Question: what biaxial strain in its plane gives ZrHfS4 (single layer) a band gap of 3.517 eV, within 0.030 eV? The runs below use PBE0@PBE as implemented in GPAW 26.7.0. The crystal structures were relaxed beforehand with r2SCAN. The settings I can compute are limited to 0, +1.5, +3 and +6 %.

The first run, at 0 %, gives 2.911 eV.

My first run used the setting at one end of the range, and its result came out too low. That leaves only settings on one side, so I ran +3 % next, which gives 3.282 eV.

A linear estimate from the two latest runs gives about +4.9 %. The closest setting I can use is +6 %. It gives 3.502 eV.

This meets the target within the tolerance, which ends the search after three runs.

Below are the runs described above, listed from first to last.

| strain (%) | band gap (eV) |
|---|---|
| 0 | 2.911 |
| 3 | 3.282 |
| 6 | 3.502 |